The aim here is to find the shear strain between [100] and [010] at which FeAsS (P2_1/c) has a mean nearest-neighbour distance of 2.2166 Å, to within 0.0008 Å, using PBEsol in VASP 6.6.1. The choice is restricted to the settings 0, +2.25, +4.5 and +6.75 %, since runs are possible at these values only.

Our first run is at 0 % and gives 2.2245 Å. With the first run already at an end of the range and its value too high, there was just one direction left to go. Moving that way to +2.25 % gave 2.2243 Å.

The last step went the right way but not far enough, so we continue to +4.5 %. It gives 2.2168 Å. That is within the tolerance, so the search stops here.